My goal was a density of 5.230 g/cm³ for ZnCdSe2 (R3m), within 0.010 g/cm³, by adjusting the biaxial strain in the (0001) plane. I did the calculations in VASP at the PBEsol level. The settings available to me are 0, +1.5, +3 and +4.5 %, and nothing in between.

My first run, at 0 %, gave 5.524 g/cm³. The last result was too high, and since stretching a crystal usually lowers its density, +3 % was the sensible next setting. That run gave 5.327 g/cm³. The last two runs, joined by a straight line, point to about +4.5 %. I went with +4.5 %, the closest I could do, which gave 5.232 g/cm³. Close enough to the target, so I stopped here.

Below are all the runs I just described, in the order I made them.

```json
[
  {"strain (%)": 0, "density (g/cm³)": 5.524},
  {"strain (%)": 3, "density (g/cm³)": 5.327},
  {"strain (%)": 4.5, "density (g/cm³)": 5.232}
]
```